For Zn5Te4S (R3m), the biaxial strain in the (0001) plane is sought at which the volume per atom equals 27.3 Å³, with a tolerance of 0.1 Å³. The values are obtained from calculations with Stillinger-Weber in LAMMPS. Calculations can be performed only at the following settings: -1.2, 0, +1.2 and +2.4 %.

An initial calculation at 0 % yields 26.5 Å³. It is known that stretching a crystal usually gives it more volume. As the value at this stage is too low, the search proceeds to +1.2 %, which gives 26.9 Å³. A straight line through the last two runs reaches the target at about +2.4 %. The nearest available setting is +2.4 %, which gives 27.3 Å³. This agrees with the target within the tolerance, so no further calculation is required.